The task is to find the biaxial strain in the (001) plane at which the volume per atom of Ta3NbWMo3 (Cmm2) reaches 16.431 Å³, within 0.010 Å³. PET-OMAD-S calculations in UPET 0.3.1 provide the answer. We can run calculations only at -0.5, 0, +0.5 and +1 %.

We start at 0 % and obtain 16.394 Å³. The current result is too low, and stretching a crystal usually gives it more volume. The search therefore tries +1 % next and obtains 16.525 Å³. From the last two runs, a linear estimate gives about +0.28 %. The closest setting is +0.5 %, and it gives 16.458 Å³. The search ends without a match. Settings 0 % and +0.5 % are neighbours and bracket the target of 16.431 Å³, yet both results fall outside the tolerance. Setting +0.5 % comes closest with 16.458 Å³. Linear interpolation between the two places the target at about +0.29 %.